Crystals of space group P4/mmm: selection by maximum zone-centre phonon frequency without LO shift

For 13 crystals of space group P4/mmm, the question is which one reaches a maximum zone-centre phonon frequency without LO shift of 653.7 cm⁻¹ within 30.0 cm⁻¹. One candidate after another is calculated with PET-OMat-S+D3(BJ), using UPET. For each candidate, the bulk modulus is known from earlier calculations and is given here.

| candidate | bulk modulus (GPa) |
|---|---|
| Sc2AlInN4 | 190.2 |
| YSc5N6 | 192.3 |
| Sc5InN6 | 197.3 |
| Sc2AlGaN4 | 209.4 |
| CsRbCa2I6 | 17.2 |
| CsRbSn2I6 | 17.6 |
| K2CuCl4 | 14.9 |
| ScInN2 | 185.2 |
| CsNaPb2Cl6 | 20.2 |
| Rb2ICl | 15.8 |
| YSc2AlN4 | 187.4 |
| CsNaPb2Br6 | 19.2 |
| K2NiCl4 | 15.9 |

Previous results show a trend within crystals of space group P4/mmm: a higher bulk modulus mostly goes with a higher maximum zone-centre phonon frequency without LO shift. The search uses this to choose.

For the first candidate, K2CuCl4, the maximum zone-centre phonon frequency without LO shift comes out as 293.3 cm⁻¹. A higher bulk modulus is needed after this low result, and ScInN2, at 185.2 GPa, is calculated next, giving 519.9 cm⁻¹. The value is below the target. Moving to a higher bulk modulus, the search turns to Sc2AlGaN4 (209.4 GPa), which gives 735.9 cm⁻¹. According to a linear estimate from the last two results, the target corresponds to a bulk modulus of about 200.2 GPa. The nearest remaining candidate is Sc5InN6, at 197.3 GPa, which yields 638.3 cm⁻¹. In total four runs were needed to find the crystal that was looked for.